**The energy above the bulk of sheets that contain zirconium and a search for a target value**

Using SevenNet with SevenNet-l3i5+D3(BJ), the energy above the bulk is calculated for one candidate at a time, to find which of 10 sheets that contain zirconium has a value of 0.38 J/m², within 0.01 J/m².

Earlier calculations give the mean nearest-neighbour distance for every candidate, as shown in the following table.

| candidate | form | mean nearest-neighbour distance (Å) |
|---|---|---|
| ZrHf2Se6 | single layer | 2.6783 |
| Zr2BrN2Cl | single layer | 2.3751 |
| ZrHfSe2S2 | 2 layers | 2.5874 |
| ZrNCl | 2 layers | 2.3466 |
| ZrHfS4 | 2 layers | 2.5475 |
| ZrS2 | 3 layers | 2.5665 |
| CeZrS2O2 | single layer | 2.3581 |
| ZrHfSe3S | single layer | 2.6128 |
| ZrHfSeS5 | single layer | 2.3793 |
| ZrSn3S8 | 2 layers | 2.5748 |

The choice of candidates was guided by a trend seen in earlier results for sheets that contain zirconium: those with a larger mean nearest-neighbour distance mostly have a higher energy above the bulk. Starting with Zr2BrN2Cl, the energy above the bulk comes out as 0.29 J/m². This is too low, so the next candidate has a larger mean nearest-neighbour distance: ZrHfSe2S2, with 2.5874 Å. It gives 0.44 J/m². Since the result is above the target, a crystal with a smaller mean nearest-neighbour distance is chosen next. This is ZrHfSeS5, whose mean nearest-neighbour distance is 2.3793 Å, and it gives 0.34 J/m². The value is too low. The next choice is therefore ZrHfS4, which has a larger mean nearest-neighbour distance of 2.5475 Å, and its result is 0.40 J/m². Since no untried candidate has a mean nearest-neighbour distance between 2.3793 Å and 2.5475 Å, which is where the results and the search rule place the wanted crystal, the search ends without a result. ZrHfS4 came closest, with 0.40 J/m².